**Finding the biaxial strain in the (010) plane that gives CrI2 (P2_1) a chosen volume per atom**

The aim here is to find the biaxial strain in the (010) plane at which the volume per atom of CrI2 (P2_1) comes to 32.97 Å³, within 0.09 Å³. Each step is a PET-OMat-S+D3(BJ) calculation run in UPET. Calculations are available only at 0, +1.5, +3 and +4.5 %, so the answer has to be one of these settings.

We begin at 0 % and obtain 31.82 Å³.

At present the result is too low. We know that stretching a crystal usually gives it more volume, and this points towards +3 %. That setting gives 32.93 Å³.

We have thus reached 32.97 Å³ within the tolerance, and the search finishes here.